Goal: the share of Te replaced by S at which Bi2Sb2Te3Se3 (Cm) has a lattice parameter b of 4.0627 Å, within 0.0090 Å. Calculations with PET-MAD-S 1.6+D3(BJ) in UPET. Runs are possible only at 0, 16.7, 66.7, 83.3 and 100 %.

Beginning at 100 %: 4.0316 Å. Too low at the first run, which used the outermost setting. The next run therefore uses 66.7 % and gives 4.0964 Å.

A straight line through the last two runs reaches the target near 84 %. The nearest available setting is 83.3 %, which gives 4.0601 Å. The target of 4.0627 Å is met within tolerance, so the search stops here.